A search over share of Sc replaced by Hf for a chosen density of Sc2AlGa (Cmmm)

To find the share of Sc replaced by Hf at which Sc2AlGa (Cmmm) had a density of 10.1 g/cm³, within 0.3 g/cm³, a series of PBE calculations was run in GPAW. Runs were possible at 0, 25, 50, 75 and 100 % and at no intermediate or further settings.

Starting at 75 %, the first result was 8.5 g/cm³.

The value was too low. Since one run alone did not show which way to go, a second run followed at 50 %, giving 7.0 g/cm³.

That step moved away from the target, and a run on the other side, at 100 %, gave 10.0 g/cm³.

The search was therefore finished, having reached 10.1 g/cm³ within the tolerance.

For reference, the runs were gathered in the following table in chronological order.

```
share replaced (%),density (g/cm³)
75,8.5
50,7.0
100,10.0
```